**Screening crystals of space group C2/c by minimum direct gap**

Among 14 crystals of space group C2/c, which one reaches a minimum direct gap of 2.289 eV, within 0.200 eV? We calculate the minimum direct gap with r2SCAN in VASP, candidate by candidate. We already know the mean atomic mass of every candidate. It is listed below:

| candidate | mean atomic mass (u) |
|---|---|
| Al4CdO7 | 28 |
| CaSi2O5 | 22 |
| NaMgAlO3 | 20 |
| NaMgAlSe3 | 52 |
| MgSiO3 | 20 |
| LaNbSe4 | 91 |
| SrTe2C2N2 | 56 |
| YAl2N3 | 31 |
| NaMgAlS3 | 28 |
| SrC2S2N2 | 29 |
| Na2PbO2 | 57 |
| NaMgGaO3 | 28 |
| Sc3InN4 | 38 |
| CaC2 | 21 |

Earlier results for crystals of space group C2/c show a trend. Those with a higher mean atomic mass mostly have a smaller minimum direct gap. We use this to guide the choice.

1. We start with SrTe2C2N2. The result is 2.700 eV.
2. The result is too high. Na2PbO2 has a higher mean atomic mass, namely 57 u. It comes out at 2.405 eV.

This crystal is the one sought. The search took two runs.